Here we search for the biaxial strain in the (001) plane that brings the density of Si5Ge2Sn3 (Cm) to 4.40 g/cm³, to within 0.01 g/cm³. Each trial is a calculation with PBEsol in VASP. Only 0, +1, +2 and +3 % are available as settings for the runs, and any answer must be chosen from among them.

Our first calculation, at +2 %, yields 4.30 g/cm³.

Because the current value is too low, we need to push it the other way. Here a basic physical fact helps: stretching a crystal usually lowers its density. Following it, we choose +1 % and obtain 4.35 g/cm³.

Using a straight line through the last two points, we estimate that the target lies at about 0.0 %. The run at 0 %, the nearest available setting, yields 4.40 g/cm³.

That result is close enough to the target, 4.40 g/cm³, and the search ends after three runs.